This search asks which biaxial strain in the (110) plane gives ZrHfPb2O6 (I4mm) a minimum direct gap of 2.53 eV, to within 0.01 eV. Each step is a PW91 calculation in SIESTA. Before these calculations, r2SCAN relaxes the crystal structures. We can compute the crystal only at -2, -1, 0, +1 and +2 %.

We start at 0 % and obtain 2.63 eV. We are above the target but cannot yet tell which way to move, so the next run uses +1 % and returns 2.67 eV.

A linear estimate places the target around −2.5 %. We take the nearest setting, −2 %, and obtain 2.52 eV. This result lies close enough to the target of 2.53 eV, and the search ends after three runs.